The mean nearest-neighbour distance of KF (rock salt) should reach 2.6342 Å, within 0.0010 Å. The thickness of a film with (001) faces needed for this is found by PET-MAD-S 1.6+D3(BJ) calculations in UPET 0.3.1. Only the settings 5.3, 10.6, 15.9 and 21.2 Å are accessible to the calculations.

Starting at 15.9 Å, the result is 2.6375 Å.

The result exceeds the target, but one run cannot show the direction. A second run, at 10.6 Å, yields 2.6342 Å. This satisfies the target within tolerance, and the search ends.